We seek the biaxial strain in the (0001) plane at which PdPt (R-3m) attains a mean nearest-neighbour distance of 2.682 Å to within 0.004 Å, determining it through EAM calculations in LAMMPS. Only the settings -3, -2, -1 and 0 % are accessible to the calculations, which restricts the comparison to these points.

Starting at 0 %, one obtains 2.739 Å.
The result so far was too high, and since stretching a crystal usually moves its atoms apart, the next run used -2 %, which gave 2.684 Å.
As this result falls within the tolerance around the target of 2.682 Å, the search stopped at this point.